Target: a minimum direct gap of 2.248 eV for HfSeS (P3m1), with a tolerance of 0.010 eV. The setting to vary is the biaxial strain in the (0001) plane, and the calculations use G0W0@PBE in ABINIT. All structures used here come from a prior relaxation with PBE+D3(BJ). We can only run the calculations at -1, -0.5, 0 and +0.5 %.

We start at 0 % and get 2.428 eV. Too high so far. To learn which way to move, we add a run at −0.5 %, which gives 2.338 eV. Following a straight line through the two latest results, the target should lie near −1.00 %. The run at −1 %, the nearest setting, gives 2.244 eV. With 2.244 eV at −1 %, the target is met. In total we needed three runs.